**Biaxial strain in the (010) plane as a means of fixing the density of Bi2O3 (P2_1/c)**

Aim: to find the biaxial strain in the (010) plane at which the density of Bi2O3 (P2_1/c) reaches 9.435 g/cm³, within 0.030 g/cm³. Method: r2SCAN calculations in VASP. The available settings are limited to -3, -1.5, 0, +1.5 and +3 %, and each run uses one of these.

At 0 % the first result is 9.308 g/cm³. At this stage the result is too low, and stretching a crystal usually lowers its density. Setting −1.5 % is therefore run next. It gives 9.430 g/cm³. This meets the target of 9.435 g/cm³ within the tolerance, and the search stops here.